### Screening crystals that contain tantalum for a set density of states near the Fermi level

Candidate by candidate, revPBE calculations in GPAW 26.7.0 test 11 crystals that contain tantalum for a density of states near the Fermi level within 0.1 states/eV per atom of 0.7 states/eV per atom. A prior relaxation with r2SCAN fixes the crystal structures used here. Below, each candidate appears with its known mean atomic mass.

```
candidate  structure  mean atomic mass (u)
HfTaWC3         I4mm                 96.55
TaWC2           Pmm2                 97.20
Ba2TaAsO6     P4/mmm                 62.65
Ba2TaBiO6     P4/mmm                 76.06
Ta3Ga           Cmmm                153.14
Ta5NbPtIr       Pmm2                173.12
Ba2TaPO6      P4/mmm                 58.26
HfTa3C4         C2/m                 96.17
TaSbS5          I4mm                 66.14
TaNbWC3         I4mm                 82.29
TaNbS5          I4mm                 62.02
```

The search draws on a trend in earlier results for crystals that contain tantalum. Those with a higher mean atomic mass mostly show a higher density of states near the Fermi level.

We begin with Ba2TaBiO6, which gives 0.1 states/eV per atom. Too low. We turn to Ta5NbPtIr, whose mean atomic mass is higher at 173.12 u, and obtain 0.7 states/eV per atom. That matches the target of 0.7 states/eV per atom, and the search ends after two runs.